We require the share of Si replaced by Ge that brings the formation energy of Co2PdPtSi4 (Pm) to -0.52 eV/atom (tolerance 0.01 eV/atom). Runs were made with VASP at the PBE level. Runs are limited to 0, 25, 50, 75 and 100 %, and no intermediate settings are available.

The first run, at 0 %, gives -0.59 eV/atom. Because the first setting was at the edge of the range and its value was too low, the remaining settings all lie in one direction. 50 % follows and returns -0.45 eV/atom. A straight line through the last two runs suggests 25 %. The nearest setting that can be used is 25 %, giving -0.52 eV/atom. 25 % gives -0.52 eV/atom, which satisfies the target. In total, three runs were needed.